This problem asks for the biaxial strain in the (001) plane that brings the density of SiGe2C (P-4m2) to 4.851 g/cm³, within 0.010 g/cm³. Each run is a PBEsol calculation in VASP. A run may be performed at each of the settings -2, -1, 0, +1 and +2 %, but at no other setting.

The initial calculation at 0 % yields 4.727 g/cm³.

The result so far is too low, and since stretching a crystal usually lowers its density, the setting -1 % is the appropriate next step. It gives 4.789 g/cm³.

Drawing a straight line through the last two points puts the target near -2.0 %. The next run is therefore made at -2 %, the nearest available setting, and gives 4.854 g/cm³.

The target is thus met within the tolerance, and the search concludes after three runs.